# Screening crystals of three elements for a target mean nearest-neighbour distance

Which of 12 crystals of three elements has a mean nearest-neighbour distance of 2.42 Å, within 0.03 Å? We calculate the mean nearest-neighbour distance with PBE in SIESTA, one candidate at a time.

Before starting, here is the mean atomic mass of every candidate:

```
candidate,mean atomic mass (u)
AlGa3Sb4 (R3m),90
Cu2AgIr (P3m1),107
NiPtSi (half-Heusler),94
ScInF6 (P-3m1),34
V2Cd2O7 (C2/m),40
AlNi2As (Pmn2_1),55
Al2GaAs3 (P3m1),58
ZrSiC2 (R3m),36
Zn4SeS3 (Pm),55
Ta2CS (Amm2),101
Zn2SeS (P6_3mc),60
MoSiC2 (P-4m2),37
```

To choose the next candidate, we use a trend seen in earlier results for crystals of three elements: those with a higher mean atomic mass mostly have a larger mean nearest-neighbour distance.

Our first run is for Cu2AgIr, which gives 2.62 Å. The value is too high, so we choose AlGa3Sb4, which has a lower mean atomic mass of 90 u. The calculation gives 2.70 Å. Unexpectedly, AlGa3Sb4 lands further from the target than before. The mean atomic mass alone does not decide the result. We keep searching. Since we are above the target, we move to a lower mean atomic mass and try Zn2SeS, with a mean atomic mass of 60 u. This gives 2.41 Å. This is within the tolerance, so this crystal is the one we were looking for.